### Adjusting biaxial strain in the (001) plane to reach a chosen strain normal to the plane in Co3Ni3Pt2 (P-4m2)

The question is at which biaxial strain in the (001) plane the strain normal to the plane of Co3Ni3Pt2 (P-4m2) comes to 3.155 %, within 0.300 %. The runs use CHGNet 0.3.0 in the chgnet package. The choice of setting is limited to -2, -1, +1 and +2 %.

Run 1 is at +1 %. It gives -1.617 %.

The value so far is too low. Since a crystal that is stretched in a plane usually gets thinner across it, the next setting is -2 %. It gives 3.160 %.

This is within the tolerance. The search ends.